This section describes how I searched 10 crystals of space group P3m1 for an isotopically pure lattice thermal conductivity at 300 K of 32.90 W/(m K) (within 2.00 W/(m K)), computing the isotopically pure lattice thermal conductivity at 300 K for each candidate in turn with PBEsol in VASP. The table below gives the Debye temperature of every candidate, taken from earlier calculations.

```
candidate   elastic Debye temperature (K)
MgCdTe2                             165.6
GaAlSb2                             263.6
GaAlAs2                             348.6
Si3Ge                               517.9
MgHgSe2                             171.6
Zn3Te2S                             248.5
AlBN2                              1070.6
AlGa2InSb4                          231.5
GaAlP2                              465.9
GaB2As3                             479.5
```

Earlier results for crystals of space group P3m1 show that those with a higher Debye temperature mostly have a higher isotopically pure lattice thermal conductivity at 300 K. I used this to guide the choice of the next candidate.

1. Starting with MgHgSe2, I obtain 2.09 W/(m K).
2. The value is below the target. Moving to a higher Debye temperature, I calculated Si3Ge, whose Debye temperature is 517.9 K, and found 67.10 W/(m K).
3. From a linear estimate based on the last two results, the target corresponds to a Debye temperature near 335.7 K. The closest remaining candidate is GaAlAs2, with 348.6 K. Its result is 32.78 W/(m K).

The search therefore ends here, with this crystal as the one sought.